Calculations with PBE, performed in the unnamed plane-wave code, are used to find the pressure at which TiO2 (C2/m) has a lattice parameter c of 6.5487 Å, allowing a deviation of 0.0040 Å. Calculations are available only at the settings 0, 2, 4 and 6 GPa.

The initial run is made at 4 GPa and gives 6.5735 Å.

At this stage the value was too high. It is known that pressure usually shortens the lattice parameters. The search therefore turned to 6 GPa, and the result was 6.5506 Å. That result is within the tolerance, and the search is complete after two runs.